The mean nearest-neighbour distance is to be 2.37 Å, within 0.03 Å, for one of 13 crystals of space group Pmn2_1. Candidates are calculated singly with PET-OMat-S, using UPET 0.3.1. Each candidate's mean atomic mass is already available and is listed here.

```
candidate   mean atomic mass (u)
LiGaSeS                       47
CoPtSiGe                      89
CdHgS2                        94
ScNbGe2                       71
ScNbSi2                       49
InHO2                         37
VWN2                          66
ZrTiGe2                       71
InAlN2                        42
Ir2SiGe                      121
Ti2Ag2SiGe                    69
GaPt2Sb                      145
NbMnGa2                       72
```

In earlier results for crystals of space group Pmn2_1, the mean atomic mass and mean nearest-neighbour distance mostly rise together, a higher mean atomic mass going with a larger mean nearest-neighbour distance. This shapes the choice. We begin with InHO2, which gives 1.45 Å. Since the value falls short of the target, we choose a higher mean atomic mass: Ir2SiGe (121 u), which gives 2.46 Å. Since the value exceeds the target, we choose a lower mean atomic mass: CdHgS2 (94 u), which gives 2.58 Å. For CdHgS2 the value moved the wrong way, so the mean atomic mass is clearly not the only factor. The search carries on. Since the value exceeds the target, we choose a lower mean atomic mass: ScNbGe2 (71 u), which gives 2.66 Å. Contrary to the rule of thumb, ScNbGe2 took the result further from the target. The mean atomic mass alone does not decide the matter, and we go on. Since the value exceeds the target, we choose a lower mean atomic mass: LiGaSeS (47 u), which gives 2.36 Å. The result agrees with the target of 2.37 Å within the tolerance, so this is the crystal sought.